### Finding the pressure that gives ZnTe (P6_3mc) a chosen volume per atom

To find the pressure at which ZnTe (P6_3mc) has a volume per atom of 27.80 Å³ within 0.10 Å³, runs at several settings are calculated with CHGNet 0.3.0+D3(BJ) in the chgnet package. Calculations are available only at 0, 1, 2 and 4 GPa.

The search begins at 0 GPa, which gives 28.28 Å³. The value found up to this point is too high. Pressure lowers the volume per atom, so the search moves to 2 GPa, where the result is 27.28 Å³. The last two runs, joined by a straight line, point to about 1.0 GPa. The nearest setting on offer is 1 GPa. It gives 27.75 Å³. The target is reached within the tolerance, and the search finishes here.